At which strain along [100] under uniaxial stress would the uniaxial stress of TiSi2O6 (C222) come to 1.0 GPa, within 0.2 GPa? We answered this with PET-OMat-S+D3(BJ) runs in UPET. The search was limited to the settings for which runs were possible, namely -2, -1, +1 and +2 %.

Starting at +2 %, we obtained 2.1 GPa. -1 % came next and gave -0.9 GPa. It was chosen because the value had been too high and more stretching needs more tensile stress.

Following a straight line through the previous two runs to about +0.9 %, we ran at the nearest setting, +1 %, and obtained 1.1 GPa. It was within the tolerance, so the search stopped there.

The following table records each run in the sequence in which it was performed.

```
strain (%)  uniaxial stress (GPa)
2                             2.1
-1                           -0.9
1                             1.1
```